This section identifies which of 11 films with (001) faces reaches an electron affinity of 3.48 eV to within 0.10 eV. Each candidate is calculated in turn with LDA in VASP 6.6.1. The geometries entering these calculations had been relaxed with r2SCAN.

The following table lists the band gap of the candidates, taken from earlier calculations.

| candidate | crystal structure | film | band gap (eV) |
|---|---|---|---|
| TaInO4(001) | P2/c | 10.4 Å | 2.69 |
| Ge2SnO6(001) | C2/c | 10.6 Å | 1.19 |
| CsReO4(001) | I4_1/amd | 11.0 Å | 4.14 |
| GaAs(001) | Pa-3 | 3.5 Å | 1.59 |
| BaWO4(001) | I4_1/a | 12.5 Å | 4.43 |
| TiO2(001) | C2/m | 12.5 Å | 2.42 |
| SiGe(001) | C2/c | 9.6 Å, H-capped | 0.46 |
| NaBrO3(001) | P2_13 | 13.3 Å | 4.43 |
| CuAgCl2(001) | – | 11 Å, Cu at the surface | 0.33 |
| GeO2(001) | P4_12_12 | 10.8 Å | 2.12 |
| NaAgCl2(001) | – | 11 Å, Na at the surface | 1.57 |

Earlier results for films with (001) faces show that those with a larger band gap mostly have a smaller electron affinity. This guides the choice of candidates.

For GaAs(001), the first candidate, the electron affinity comes out as 4.10 eV. This is above the target, so a crystal with a larger band gap is next: TiO2(001), with 2.42 eV. It gives 4.83 eV. Contrary to the rule of thumb, TiO2(001) moved the result away from the target. The band gap thus does not determine the outcome alone, and the search goes on. Being above the target, the result calls for a larger band gap. The next candidate, BaWO4(001) at 4.43 eV, gives 2.77 eV. Drawing a straight line through the last two points gives a band gap of about 3.74 eV for the target. CsReO4(001), with 4.14 eV, is the nearest of those left and gives 3.54 eV. This crystal is therefore the one sought, found after four runs.